A search over the strain along [001] under uniaxial stress for a target uniaxial stress of TiRh (P4/mmm)

I ask at which strain along [001] under uniaxial stress the uniaxial stress of TiRh (P4/mmm) reaches 3.9 GPa, within 0.2 GPa, and answer this with PET-MAD-S 1.6 calculations in UPET. For this question I was limited to -3, -1.5, +1.5 and +3 %.

My first run, at -3 %, gives -1.0 GPa. At this point my result was too low. It is known that more stretching needs more tensile stress, so the next setting I chose was -1.5 %, and it yielded -0.8 GPa. Moving on in the same direction to +1.5 %, since the last step fell short, I find 1.5 GPa. Drawing a straight line through the two most recent results, I place the target at about +4.6 %. The calculation at +3 %, the closest setting available, yields 3.8 GPa. This is close enough to 3.9 GPa to meet the tolerance, and I stopped there.